Here we have 11 crystals of four elements, and we look for one with a minimum direct gap of 1.04 eV, within 0.06 eV. The minimum direct gap is calculated for one candidate at a time with LDA in GPAW 26.7.0. Before these calculations, the crystal structures had been relaxed with a different method, PBE. For every candidate, the mean atomic mass is known in advance:

```
candidate	mean atomic mass (u)
ScTaPb2O6 (Pmm2)	74
LaMgAlO4 (I4mm)	36
SrPb2TeO6 (Fm-3m)	73
Ti3SnPb2O9 (P4/mmm)	55
LiInTeSe (I2_12_12_1)	82
ZnIn2SiO6 (R-3)	42
Bi3SbTe5Se (Cm)	147
Na2Bi2SeO3 (Imm2)	74
AlBSbAs (R3m)	59
YGaIn2O6 (R3)	48
TaNbH2O6 (R3)	37
```

Earlier results for crystals of four elements show that those with a higher mean atomic mass mostly have a smaller minimum direct gap. We use this to guide our choice.

We begin with ZnIn2SiO6, and the result is 1.53 eV.

To bring the value down, we go to a crystal with a higher mean atomic mass: AlBSbAs, at 59 u. This gives 1.05 eV.

So this is the crystal we were looking for, and the search stops here after two runs.